To find a crystal with a mean nearest-neighbour distance of 1.9263 Å, within 0.0300 Å, candidates from a set of 9 crystals of space group P6_3mc are calculated one by one. The calculations use PET-OMat-S in UPET 0.3.1.

For every candidate, the mean atomic mass is already known. It is given in the following table.

```
candidate  mean atomic mass (u)
TiSiC2                    24.99
TiCrAlC                   34.71
Ga2InSb3                 103.26
TiCuSn                    76.71
SiGe3                     61.49
HfTiC2                    62.59
ZnTe                      96.49
HfTaFe4                   97.14
MgZn2O3                   33.84
```

Earlier results for crystals of space group P6_3mc show that those with a higher mean atomic mass mostly have a larger mean nearest-neighbour distance. This guides the choice of candidates.

First, Ga2InSb3 is calculated. Its mean nearest-neighbour distance is 2.7263 Å.

The last result is too high, so a crystal with a lower mean atomic mass is next: TiSiC2, whose mean atomic mass is 24.99 u. It gives 1.9298 Å.

It matches the target of 1.9263 Å, so the search ends here.